Searching crystals that contain germanium for a target band gap

The aim here is to find, among 9 crystals that contain germanium, one with a band gap of 3.20 eV to within 0.10 eV. Each candidate gets its own r2SCAN+rVV10 calculation in the unnamed code, one after the other. Before these calculations, we relaxed all structures with PBEsol. The table gives the known mean atomic mass of each candidate.

\begin{tabular}{lrr}
\hline
candidate & structure & mean atomic mass (u) \\
\hline
SiGe3PbC5 & R3m & 51 \\
Sr2MnGeO6 & P-3m1 & 40 \\
Si3Ge5Sn2 & C2 & 68 \\
Si2Ge2PbC5 & R3m & 47 \\
Ni4Si3Ge & Pm & 49 \\
Ti2Pt2Si3Ge & Pm & 80 \\
Co4Si3Ge & Pm & 49 \\
MgTiGeO5 & Amm2 & 28 \\
PdPtSiGe & Pmn2\_1 & 101 \\
\hline
\end{tabular}

Among crystals that contain germanium, a higher mean atomic mass has mostly gone with a smaller band gap in earlier results, so that is our guide here.

First up is Ti2Pt2Si3Ge, with a band gap of 0.00 eV.

To bring the value up to the target, we chose a crystal with a lower mean atomic mass, namely MgTiGeO5 at 28 u. The result is 3.21 eV.

This is the one we were looking for, found after two runs.